Search among crystals that contain mercury for a target volume per atom

This search determines which of 10 crystals that contain mercury reaches a volume per atom of 15.5 Å³ within 0.8 Å³. The volume per atom is obtained with r2SCAN in VASP, for one candidate per run. Candidates and their known mean atomic mass:

| candidate | structure | mean atomic mass (u) |
|---|---|---|
| AgHgH3 | cubic perovskite | 62 |
| Zn2CdHg3Se6 | P3m1 | 110 |
| Cs4HgP2 | R-3m | 113 |
| MgBeHgS3 | P3m1 | 55 |
| Hg2Pb4SeS5 | P3m1 | 122 |
| Cd3Hg3Te5S | Pmmm | 134 |
| AlCdAgHgTe4 | I-4 | 120 |
| Hg4SeS3 | Pmmm | 122 |
| ZnCd2Hg3Te3S3 | Cm | 114 |
| Cd3Hg2Te5 | R3m | 138 |

Earlier results for crystals that contain mercury show that those with a higher mean atomic mass mostly have a larger volume per atom. This guides the choice of candidates.

The first candidate is Hg2Pb4SeS5. Its volume per atom is 32.5 Å³. Since the value exceeds the target, the search moves to a lower mean atomic mass. AgHgH3, at 62 u, gives 11.8 Å³. Since the value falls short of the target, the search moves to a higher mean atomic mass. Zn2CdHg3Se6, at 110 u, gives 27.2 Å³. Search terminated without result. From the results so far and the search rule, the sought crystal should have a mean atomic mass between 62 u and 110 u. None of the untried candidates falls in this interval. Closest value obtained: 11.8 Å³, for AgHgH3.